The target is a volume per atom of 10.78 Å³ for ZrTi3O8 (C2/m), within 0.02 Å³. The setting to vary is the biaxial strain in the (001) plane. Each run uses rigid-ion Morse in LAMMPS. The choice of setting is limited to -2, -1, 0, +1 and +2 %.

Start at 0 %. The result is 11.02 Å³. The result is too high. Recall that stretching a crystal usually gives it more volume. We therefore try -1 % and get 10.90 Å³. From the last two runs, a straight line puts the target at about -2.0 %. The nearest setting is -2 %. There we get 10.79 Å³. This meets the target 10.78 Å³. No further runs are needed.

The table below lists all runs in the order in which they were made.

| strain (%) | volume per atom (Å³) |
|---|---|
| 0 | 11.02 |
| -1 | 10.90 |
| -2 | 10.79 |